Finding the pressure that gives Pd2Si (P6_3/mmc) a chosen lattice parameter a

We want the pressure at which Pd2Si (P6_3/mmc) has a lattice parameter a of 4.1342 Å, give or take 0.0040 Å, and find it with PET-OMAD-S in UPET 0.3.1. The set of possible runs is fixed: 0, 5, 10, 15 and 20 GPa.

Starting at 10 GPa, the result is 4.1000 Å. As pressure usually shortens the lattice parameters, and the result so far is too low, 0 GPa is tried next. It yields 4.1364 Å.

This meets the target of 4.1342 Å within the tolerance, so no further runs are needed. By interpolation between the runs, exactly 4.1342 Å would fall at about 0.60 GPa.